Which biaxial strain in the (100) plane brings the mean nearest-neighbour distance of GaCd2CuS4 (I-42m) to 2.385 Å, within 0.001 Å? The answer is sought with PBE in GPAW. Calculations are available only at the following settings: -3.6, -2.4, -1.2 and 0 %.

The search begins at 0 %, with a result of 2.397 Å.

The value so far is too high. Since stretching a crystal usually moves its atoms apart, the next run moves to -1.2 %, which gives 2.391 Å.

The last two runs, joined by a straight line, point to about -2.4 %. The run at -2.4 %, the nearest setting, gives 2.385 Å.

The search is complete, since the result now meets the target of 2.385 Å within the tolerance. It used three runs.

For reference, the runs are repeated below in the sequence in which they were performed.

```
strain (%)  mean nearest-neighbour distance (Å)
0                                         2.397
-1.2                                      2.391
-2.4                                      2.385
```